Problem: which of 9 films that contain molybdenum has a density of states near the Fermi level of 0.57 states/eV per atom, within 0.03 states/eV per atom? The density of states near the Fermi level is calculated with PBE in Quantum ESPRESSO, one candidate at a time.

From earlier calculations, the candidates have the mean nearest-neighbour distances shown in the table.

| candidate | crystal structure | film | mean nearest-neighbour distance (Å) |
|---|---|---|---|
| MoO2(001) | P4_2/mnm | 4.8 Å | 1.880 |
| MoN(11-20) | WC type | 10.1 Å | 2.134 |
| MoB4(110) | Immm | 5.1 Å | 1.806 |
| VMoGe4(010) | P2_1/m | 6.9 Å | 2.551 |
| MoC(11-20) | WC type | 4.4 Å | 2.074 |
| MoP2(010) | Cmc2_1 | 5.6 Å | 2.294 |
| TiMo(100) | Cmmm | 4.8 Å | 2.583 |
| W6Mo(11-20) | R-3 | 6.0 Å | 2.612 |
| WMo2N3(11-20) | – | 9 Å, W at the surface | 2.122 |

To choose the next candidate, use the trend seen earlier for films that contain molybdenum: those with a larger mean nearest-neighbour distance mostly have a higher density of states near the Fermi level. First comes VMoGe4(010). Its density of states near the Fermi level is 0.75 states/eV per atom. Above the target: a smaller mean nearest-neighbour distance is needed, and MoP2(010), at 2.294 Å, gives 0.59 states/eV per atom. Match found. The search is complete after two runs.